Tuning the effective hole mass of Zn2Cd2HgS5 (Cm) by share of S replaced by Se

We searched for the share of S replaced by Se that brought the effective hole mass of Zn2Cd2HgS5 (Cm) to 0.244 mₑ, to within 0.006 mₑ, using PBEsol calculations in SIESTA. Only a fixed set of settings was available for the simulations: 20, 60, 80 and 100 %.

A first calculation at 80 % yielded 0.140 mₑ.

Too low, and with only one point the direction was unknown. A second run at 60 % gave 0.176 mₑ.

According to a linear estimate from the last two points, the target lay at about 22 %. The run at 20 %, the nearest setting, gave 0.240 mₑ.

With that, the target of 0.244 mₑ was met, and the search stopped.